## Search among crystals of space group P-3m1 that contain fluorine for a given maximum zone-centre phonon frequency without LO shift

Goal: a maximum zone-centre phonon frequency without LO shift of 360.3 cm⁻¹, within 10.0 cm⁻¹, among 9 crystals of space group P-3m1 that contain fluorine. One candidate per run, calculated with PBEsol in the unnamed plane-wave code. The bulk modulus of every candidate is known from earlier calculations and is listed below.

| candidate | bulk modulus (GPa) |
|---|---|
| Rb4VGaF12 | 14 |
| Rb4TaGaF12 | 14 |
| Rb4NbGaF12 | 14 |
| Cs5RbF6 | 26 |
| SrCa2F6 | 81 |
| BaCa2F6 | 74 |
| Ba2SrF6 | 64 |
| Ca2PbF6 | 81 |
| SrCd2F6 | 94 |

In earlier results on crystals of space group P-3m1 that contain fluorine, bulk moduli and maximum zone-centre phonon frequencies without LO shift mostly move in opposite directions, a higher bulk modulus going with a lower maximum zone-centre phonon frequency without LO shift. The search relies on this. First, Rb4NbGaF12 is calculated. Its maximum zone-centre phonon frequency without LO shift is 656.4 cm⁻¹. Next, with a higher bulk modulus: BaCa2F6 (74 GPa), giving 389.2 cm⁻¹. This is too high, so the next candidate has a higher bulk modulus: SrCa2F6, with 81 GPa. It gives 392.2 cm⁻¹. SrCa2F6 runs against the heuristic: its result lies further from the target. Other factors than bulk modulus matter, so the search continues. To lower the result, SrCd2F6 is tried, with a higher bulk modulus of 94 GPa. It gives 364.4 cm⁻¹. The search stops here, since this crystal matches 360.3 cm⁻¹.